The target for GaAs (zinc blende) is a mean nearest-neighbour distance of 2.4435 Å, within 0.0008 Å. The setting to find is the thickness of a film with (110) faces, and r2SCAN calculations in VASP 6.6.1 are used for it. Only a fixed set of settings can be run here: 4, 10, 16 and 22 Å.

We start at 10 Å and get 2.4378 Å.

The value is below the target. To see which way the setting acts, we try 22 Å and get 2.4440 Å. Close enough to the target of 2.4435 Å. The search ends after two runs.